We set out to find which of 15 crystals that contain indium has a band gap of 0.662 eV, within 0.100 eV, calculating the band gap with revPBE in GPAW 26.7.0 for one candidate at a time.

Previous calculations provide the formation energy for all candidates, which are summarised in the table that follows.

```json
[
  {"candidate": "AlIn3N4 (Cm)", "formation energy (eV/atom)": -0.073},
  {"candidate": "Al3InN4 (Cmmm)", "formation energy (eV/atom)": -0.498},
  {"candidate": "LiInTe2 (P-4m2)", "formation energy (eV/atom)": -0.655},
  {"candidate": "BeInAs (P6_3/mmc)", "formation energy (eV/atom)": -0.003},
  {"candidate": "InAlSb2 (P-4m2)", "formation energy (eV/atom)": -0.164},
  {"candidate": "AlInCu2O4 (P-3m1)", "formation energy (eV/atom)": -1.347},
  {"candidate": "AlInO3 (R-3c)", "formation energy (eV/atom)": -1.985},
  {"candidate": "Al2GaInN4 (P3m1)", "formation energy (eV/atom)": -0.538},
  {"candidate": "InCuTe2 (P-4m2)", "formation energy (eV/atom)": -0.305},
  {"candidate": "AlIn2AsP2 (Cm)", "formation energy (eV/atom)": -0.353},
  {"candidate": "ScAl2InO6 (R3)", "formation energy (eV/atom)": -2.523},
  {"candidate": "In2O3 (C2/m)", "formation energy (eV/atom)": -1.344},
  {"candidate": "InAlN2 (R-3m)", "formation energy (eV/atom)": -0.142},
  {"candidate": "GaInN2 (R-3m)", "formation energy (eV/atom)": 0.343},
  {"candidate": "AlGa2InO6 (R3)", "formation energy (eV/atom)": -1.836}
]
```

For crystals that contain indium, previous results indicate that the band gap tends to be smaller where the formation energy is higher, and the choice of the next candidate followed this trend. A first calculation, for ScAl2InO6, yielded a band gap of 3.413 eV. That was higher than wanted, so the search continued with AlIn2AsP2, which has a higher formation energy at −0.353 eV/atom. Its result was 0.721 eV. With this result the sought crystal had been found, and no further candidates were examined.